Finding the right share of Se replaced by S for a chosen volume per atom in SbSeI (Pnma)

We want the share of Se replaced by S at which SbSeI (Pnma) has a volume per atom of 29.838 Å³, to within 0.090 Å³, and we find it with PBE+D3(BJ) calculations in GPAW. The possible settings are 0, 25, 50, 75 and 100 %. Runs at other values are not an option.

The first run, at 25 %, gives 30.244 Å³. The value is above the target, and it is not yet clear which way the setting should change. At 0 % the result is 30.688 Å³. On a straight line through the last two points, the target sits at about 48 %. The closest setting available is 50 %, with a result of 29.795 Å³. This is close enough to the target of 29.838 Å³, and the search stops.

The following table gathers the runs from start to finish, in the order they were made.

<table>
<tr><th>share replaced (%)</th><th>volume per atom (Å³)</th></tr>
<tr><td>25</td><td>30.244</td></tr>
<tr><td>0</td><td>30.688</td></tr>
<tr><td>50</td><td>29.795</td></tr>
</table>